We ask at which strain along [111] under uniaxial stress the magnetocrystalline anisotropy per volume of Fe (bcc) reaches -0.140 MJ/m³, within 0.007 MJ/m³, and answer with PBEsol calculations in GPAW. Runs are available at -2.4, -1.6, -0.8 and 0 % and at no other setting.

Our first run uses 0 % and returns 0.000 MJ/m³. With the first run at an end setting already too high, the search continues in the one direction left open. It tries −0.8 % and obtains -0.044 MJ/m³. Drawing a straight line through the last two results places the target near −2.55 %. We take −2.4 %, the nearest setting we can use, and obtain -0.138 MJ/m³. With this the search reaches -0.140 MJ/m³ within the tolerance and stops.